Using r2SCAN in VASP, we searched for the pressure that brings the lattice parameter b of IrMoSiGe (Pmm2) to 4.254 Å, with a tolerance of 0.002 Å. Only the settings 0, 3, 6 and 9 GPa were available for runs, and no values between them have been computed.

At 9 GPa, the first calculation returned 4.239 Å.

The value obtained so far was too low, and since pressure usually shortens the lattice parameters, the search moved to 6 GPa, which gave 4.254 Å.

This lies within the tolerance, so the search ended here after two runs.